Finding the isotropic strain that gives AlN (wurtzite) the wanted band gap

I need the isotropic strain at which AlN (wurtzite) has a band gap of 3.5 eV, with a tolerance of 0.1 eV. To find it I ran PBE calculations in the unnamed plane-wave code at several settings. I can run the calculation at -3.19, 0, +1.17 and +2.31 % and at no other setting.

A first calculation at 0 % yields 4.0 eV. The result lies above the target. To see which way the value moves, I made a second run at +1.17 %. It comes out at 3.7 eV. A straight line through the last two runs reaches the target at about +2.0 %. The nearest available setting is +2.31 %, which gives 3.5 eV. This is close enough to the target of 3.5 eV, and the search ends after three runs.

Below is a summary of each run mentioned so far, kept in the order they were made.

```
strain (%)  band gap (eV)
0                     4.0
1.17                  3.7
2.31                  3.5
```